Question: which of 8 crystals of two elements has a maximum atomic spin moment of 1.99 μB, within 0.08 μB? The maximum atomic spin moment is calculated one candidate at a time with AM05 in VASP 6.6.1. Structures were relaxed beforehand with PBEsol. Earlier calculations give the density of states near the Fermi level of each candidate:

| candidate | DOS within 0.2 eV of the Fermi level (states/eV per atom) |
|---|---|
| CoCu (NiAs type) | 1.011 |
| Cr2Se3 (R-3) | 0.168 |
| Cr2Te3 (R-3) | 0.351 |
| Ni7Pd (Fm-3m) | 1.656 |
| V3Al (Pm-3n) | 1.802 |
| Mn2P (P-62m) | 0.899 |
| MnFe3 (Cmmm) | 1.069 |
| Fe2Pb (P6_3/mmc) | 0.998 |

Among crystals of two elements, a higher density of states near the Fermi level has mostly gone with a smaller maximum atomic spin moment in earlier results. The search uses this to pick candidates.

Fe2Pb is calculated first and gives 2.63 μB. The result is too high. Moving to a higher density of states near the Fermi level, MnFe3 (Cmmm) at 1.069 states/eV per atom gives 2.21 μB. Above target. Next is Ni7Pd, with a higher density of states near the Fermi level of 1.656 states/eV per atom: 0.71 μB. The search ended without a match. Based on the results so far and the search rule, the wanted crystal should have a density of states near the Fermi level between 1.069 states/eV per atom and 1.656 states/eV per atom, but none of the untried candidates falls in that range. The closest result was that of MnFe3 (Cmmm), at 2.21 μB.